Here is the question. At which biaxial strain in the (0001) plane does the strain normal to the plane of Hf2Ta2NbC5 (R-3m) reach −1.25 %, within 0.10 %? We answer it with PBEsol calculations in Quantum ESPRESSO. There are runs at -2, -1, +1 and +2 %. Those are the only settings we can use.

Start with −2 %. The value comes out at 1.32 %. The value came out too high. What we know is that a crystal that is stretched in a plane usually gets thinner across it. So −1 % is the sensible next step. It gives 0.66 %.

A linear estimate from the last two points puts the target near +1.9 %. We run at +2 %, the closest available setting. That gives −1.27 %. That is close enough to the target. The search took three runs.